This search varies the share of As replaced by P for AlGa4SbAs4 (Cm). The target is a lattice parameter a of 21.2210 Å, give or take 0.0100 Å. The calculations use GFN1-xTB in tblite. Calculations can be done for 0, 25, 50 and 75 % and for no other setting.

The first run, at 0 %, gives 21.3085 Å.

The first run at an extreme setting gave a value that was too high. This leaves settings on one side only. We therefore try 25 %. The result is 21.2152 Å. The result lies within the tolerance. No further runs are needed.